# Exercise: choosing from crystals of two elements by volume per atom

Out of 8 crystals of two elements, the aim was to find one with a volume per atom of 26.9 Å³, allowing 0.5 Å³. Candidates were calculated one after another with PBE+D4 in VASP. Before any runs were made, the mean atomic mass of every candidate was available, and the table listed it.

```
candidate             mean atomic mass (u)
GaAs (zinc blende)                   72.32
MgS (zinc blende)                    28.18
CuI (zinc blende)                    95.22
Li2Se (antifluorite)                 30.95
CoO (WC type)                        37.47
Bi4Te3 (R-3m)                       174.10
NaH (rock salt)                      12.00
HfS2 (CdI2 type)                     80.87
```

Among crystals of two elements, earlier results showed that the volume per atom was mostly larger where the mean atomic mass was higher. The search followed this trend.

A first run was made for HfS2, giving 22.1 Å³.

Since the value was below the target, the search moved to a higher mean atomic mass with CuI, at 95.22 u, which gave 26.6 Å³.

With the value inside the tolerance around the target of 26.9 Å³, this crystal was the answer, found after two runs.